Calculations with LDA in GPAW are used to search 15 crystals of three elements for one with a minimum direct gap of 1.276 eV, within 0.100 eV. Only one candidate is calculated at a time. Before the values were computed, the structures were relaxed with r2SCAN. The following table gives the known mean atomic mass of every candidate.

```json
[
  {"candidate": "GaAlAs2", "structure": "P3m1", "mean atomic mass (u)": 61.64},
  {"candidate": "MgBe2As2", "structure": "P-3m1", "mean atomic mass (u)": 38.43},
  {"candidate": "Al5GaAs6", "structure": "Pmm2", "mean atomic mass (u)": 54.51},
  {"candidate": "BaGe2O5", "structure": "P-1", "mean atomic mass (u)": 45.32},
  {"candidate": "ZnCd2Te3", "structure": "Imm2", "mean atomic mass (u)": 112.17},
  {"candidate": "In2BP3", "structure": "I-4m2", "mean atomic mass (u)": 55.56},
  {"candidate": "KSnAs", "structure": "P6_3mc", "mean atomic mass (u)": 77.58},
  {"candidate": "Mg2SeS", "structure": "R-3m", "mean atomic mass (u)": 39.91},
  {"candidate": "YAl3O6", "structure": "R3", "mean atomic mass (u)": 26.58},
  {"candidate": "Hf3Si5C8", "structure": "P-4", "mean atomic mass (u)": 48.25},
  {"candidate": "TiGeO4", "structure": "Pmmm", "mean atomic mass (u)": 30.75},
  {"candidate": "Ru4Si3Ge", "structure": "R3", "mean atomic mass (u)": 70.15},
  {"candidate": "BiFeO3", "structure": "R3c", "mean atomic mass (u)": 62.56},
  {"candidate": "MgCN2", "structure": "R-3m", "mean atomic mass (u)": 16.08},
  {"candidate": "Ca2MgSe3", "structure": "Cc", "mean atomic mass (u)": 56.90}
]
```

Earlier results for crystals of three elements show a tendency for a higher mean atomic mass to go with a smaller minimum direct gap, and this tendency guides the search.

1. The first candidate is Ru4Si3Ge, and its minimum direct gap is found to be 0.279 eV.
2. As the result is too low, Al5GaAs6 is taken next, its mean atomic mass of 54.51 u being lower. The calculation gives 1.337 eV.

This crystal meets the target within the tolerance, and no further candidates are examined after two runs.